Which of these 9 films that contain titanium reaches an ionisation energy of 6.87 eV, to within 0.10 eV? To find out, we run PBEsol calculations in Quantum ESPRESSO, one crystal after another.

From earlier calculations, the band gap of every candidate is already known:

| candidate | crystal structure | film | band gap (eV) |
|---|---|---|---|
| BaSrZrTiO6(100) | I-4 | 8.6 Å | 2.832 |
| TiWO4(100) | Imm2 | 8.0 Å | 0.212 |
| Sr2TiO4(001) | I4/mmm | 12.5 Å | 2.038 |
| Ti2N2O(010) | Cmc2_1 | 6.0 Å | 2.173 |
| TiS2(110) | I-42d | 5.7 Å | 1.000 |
| Hf3Ti2O10(100) | – | 9 Å, Ti at the surface | 1.562 |
| Ti2SiO3(11-20) | – | 8 Å, Si at the surface | 0.344 |
| ZrTiO4(001) | I4_1/a | 10.4 Å | 3.084 |
| HfTiO4(100) | C2/m | 15.1 Å | 2.251 |

Earlier results for films that contain titanium show that those with a larger band gap mostly have a higher ionisation energy. This guides which candidate to try next.

1. We start with Sr2TiO4(001), which gives 4.11 eV.
2. We need to go up, so we try ZrTiO4(001), whose band gap of 3.084 eV is larger. The calculation gives 7.39 eV.
3. From the last two results, a linear estimate gives a band gap of about 2.918 eV. BaSrZrTiO6(100), at 2.832 eV, is the closest remaining candidate, and the calculation gives 5.98 eV.

The search ends here without a match. Based on the results so far and the rule that guided the search, the wanted crystal should have a band gap between 2.832 eV and 3.084 eV, but none of the untried candidates falls in that range. The closest result came from ZrTiO4(001), at 7.39 eV.